Calculations with r2SCAN in VASP locate the biaxial strain in the (001) plane at which the mean nearest-neighbour distance of GaInAs2 (P-4m2) comes to 2.5145 Å, accepting a deviation of 0.0020 Å. We compute this quantity only at -0.8, 0, +0.8 and +1.6 %.

At +1.6 %, the calculation yields 2.5335 Å. The value so far is too high. Since stretching a crystal usually moves its atoms apart, the next run uses 0 %, which gives 2.5180 Å. The last step goes the right way but not far enough, so we continue to -0.8 %, which gives 2.5104 Å. Neither -0.8 % nor 0 % yields a result within the tolerance, although the target of 2.5145 Å lies between them. We report 0 % as the closest, with 2.5180 Å, and a straight line through both results meets the target at about -0.37 %.